Using CP2K 2026.2 and LDA, we sought the shear strain between [1-100] and [0001] at which the band gap of Sc3Al2N5 (R-3m) comes to 0.29 eV, with a tolerance of 0.01 eV. Relaxation of the structures was done earlier with PBEsol. The possible settings are 0, +1.5, +3 and +4.5 %, and no others.

At 0 %, the starting value is 0.35 eV. With the first run at an extreme setting and its value too high, the search can only continue to one side. +3 % gives 0.29 eV. That is within tolerance, so no further run is needed. The search took two runs.